**How to screen crystals with the wurtzite structure for a target minimum direct gap**

In this example, the question is which of 10 crystals with the wurtzite structure has a minimum direct gap of 7.56 eV, within 0.30 eV. We calculate the minimum direct gap for one candidate at a time, using revTPSS in VASP. One detail to keep in mind is that the crystal structures were relaxed with PBEsol before these calculations were made.

The following table shows the mean atomic mass of each candidate, known in advance.

| candidate | mean atomic mass (u) |
|---|---|
| SiC | 20.0 |
| AgI | 117.4 |
| GaN | 41.9 |
| InP | 72.9 |
| GeC | 42.3 |
| CuI | 95.2 |
| BN | 12.4 |
| AlAs | 51.0 |
| SnC | 65.4 |
| ZnO | 40.7 |

Earlier results for crystals with the wurtzite structure show that those with a higher mean atomic mass mostly have a smaller minimum direct gap. We can use this to guide the choice.

1. To start, we calculate CuI and obtain 1.49 eV.
2. That falls short, so the next candidate is SiC, with a lower mean atomic mass of 20.0 u. Its result is 3.89 eV.
3. This is too low, so a crystal with a lower mean atomic mass is taken next: BN, with 12.4 u. It gives 8.47 eV.

After three runs, it is time to take stock. The rule behind the search, together with the results we have, places the wanted mean atomic mass between 12.4 u and 20.0 u. No candidate that is still untried lies in that range. Of everything computed, BN came nearest, at 8.47 eV.